Out of 12 crystals of three elements, the search looks for one with an effective electron mass of 0.083 mₑ ± 0.020 mₑ. Each candidate is calculated in turn with r2SCAN in GPAW 26.7.0. Earlier calculations give the following values of minimum direct gap for the candidates.

| candidate | structure | minimum direct gap (eV) |
|---|---|---|
| Ca2ZnO3 | P-6m2 | 2.292 |
| KCdF3 | cubic perovskite | 5.691 |
| AlInO3 | Imma | 2.598 |
| Na3InF6 | Fm-3m | 5.742 |
| ScIn3N4 | Pc | 1.185 |
| Cs3AuTe | P6_3/mmc | 2.321 |
| CdHgS2 | R3m | 0.565 |
| KAgI2 | P-3m1 | 2.974 |
| NaNO2 | Imm2 | 3.024 |
| AlIn3N4 | Pc | 0.797 |
| GaAl3N4 | P3m1 | 3.930 |
| Pb2SbBr | P3m1 | 0.748 |

The search draws on a tendency seen in earlier results for crystals of three elements, where those with a larger minimum direct gap mostly also have a larger effective electron mass.

The search starts with Ca2ZnO3, which gives 0.365 mₑ. To bring the result down, a crystal with a smaller minimum direct gap is chosen, namely ScIn3N4 at 1.185 eV, and it yields 0.180 mₑ. On a straight line through the last two points, the target corresponds to a minimum direct gap of approximately 0.605 eV. The nearest remaining crystal, CdHgS2 (0.565 eV), gives 0.070 mₑ. The result is close enough to 0.083 mₑ, so this is the crystal that was looked for. The search took three runs.